# Adjustment of the maximum zone-centre phonon frequency without LO shift of AgO (P4_2/mmc) by variation of biaxial strain in the (001) plane

For AgO (P4_2/mmc), the biaxial strain in the (001) plane was sought at which the maximum zone-centre phonon frequency without LO shift equals 469 cm⁻¹ to within 1 cm⁻¹, using VASP with PBEsol. Only the settings -1.6, -0.8, 0, +0.8 and +1.6 % can be used for the runs.

Starting at 0 % gave 477 cm⁻¹. A value above the target was obtained, and one run alone gives no direction, so -0.8 % was tried next, with the result 480 cm⁻¹. From a straight line through the last two points, the target is expected at approximately +2.13 %, so the nearest available setting, +1.6 %, was used next, giving 469 cm⁻¹. This is within the tolerance of the target, and the search was ended after three runs.